For NbSnSe2S2 (P2/m), the biaxial strain in the (100) plane is sought at which a mean nearest-neighbour distance of 2.5229 Å is obtained, with a tolerance of 0.0006 Å. All runs were carried out with PBE+D3(BJ) in VASP. Runs can be carried out at -2.4, -1.6, -0.8 and 0 % and at no other settings.

A first run at 0 % gives 2.5355 Å. The last value was found to be too high. This points to the side of -1.6 %, because stretching a crystal usually moves its atoms apart, and a value of 2.5274 Å was obtained with that setting. The straight line through the two latest values crosses the target at roughly -2.49 %. Accordingly, -2.4 % is chosen as the nearest available setting, and 2.5232 Å is obtained. This result meets the target within the tolerance. The search was accordingly concluded, three runs having been made in all.